We want to find, among 11 crystals that contain tellurium, one with a maximum zone-centre phonon frequency without LO shift of 415.75 cm⁻¹ (within 10.00 cm⁻¹). Each candidate is calculated in turn using r2SCAN+rVV10 in the unnamed plane-wave code.

For each candidate we already have the mean nearest-neighbour distance from earlier calculations:

| candidate | structure | mean nearest-neighbour distance (Å) |
|---|---|---|
| Sc3BiTe2Se4 | Cm | 2.746 |
| MoTe2 | P-6m2 | 2.720 |
| SnTe | Pnma | 2.947 |
| InTe | P-6m2 | 2.812 |
| Ga2TeSe | P6_3mc | 2.497 |
| SiTe2 | CdI2 type | 2.713 |
| GeBi4Te7 | P-3m1 | 3.058 |
| GeBi2Te4 | R3m | 3.016 |
| Mg2Bi2Te5 | P-3m1 | 2.927 |
| CdMoTeO6 | P-42_1m | 1.862 |
| Mo4Te3Se4S | P3m1 | 2.562 |

Among crystals that contain tellurium, the earlier results show a trend: a larger mean nearest-neighbour distance mostly comes with a lower maximum zone-centre phonon frequency without LO shift. This tells us where to look.

1. The first candidate, CdMoTeO6, gives 967.17 cm⁻¹.
2. Since the result is too high, I moved to a crystal with a larger mean nearest-neighbour distance, namely SiTe2 (2.713 Å), which gives 329.30 cm⁻¹.
3. Drawing a straight line through the last two points, the target corresponds to a mean nearest-neighbour distance near 2.598 Å. The nearest remaining crystal is Mo4Te3Se4S (2.562 Å), which gives 410.19 cm⁻¹.

With this result the crystal counts as a match for 415.75 cm⁻¹, and no further candidates need to be checked.